We're looking among 13 crystals that contain carbon for one with a longitudinal speed of sound of 9.092 km/s, give or take 0.100 km/s. Each candidate is calculated with MACE-MPA-0 in MACE, one after the other.

The mean atomic mass of every candidate is known in advance, so here it is.

| candidate | structure | mean atomic mass (u) |
|---|---|---|
| Ta3Nb3C5N | Pm | 74.64 |
| TiWC2 | Pmm2 | 63.93 |
| Nb2VCN2 | I4/mmm | 46.13 |
| Zr2HfMoC2N2 | Cm | 63.62 |
| TiNbWC3 | P3m1 | 60.11 |
| HfTi3Al2C2 | P3m1 | 50.01 |
| Zr2VCN2 | Imm2 | 45.57 |
| VWCN | P3m1 | 65.20 |
| Al2CS | P-4m2 | 24.51 |
| Si5SnC6 | P31m | 27.60 |
| Zr2Ti2MoC5 | R3m | 43.42 |
| V3C2 | Pnma | 35.37 |
| HfTi2C3 | P-3m1 | 51.71 |

The choice is guided by earlier results for crystals that contain carbon, in which a higher mean atomic mass mostly came with a lower longitudinal speed of sound.

So we try TiWC2 first, and the longitudinal speed of sound is 7.158 km/s. The value is below the target, so we move to V3C2, with its lower mean atomic mass of 35.37 u. It gives 9.036 km/s. This result falls within the tolerance, which makes this crystal the one being looked for.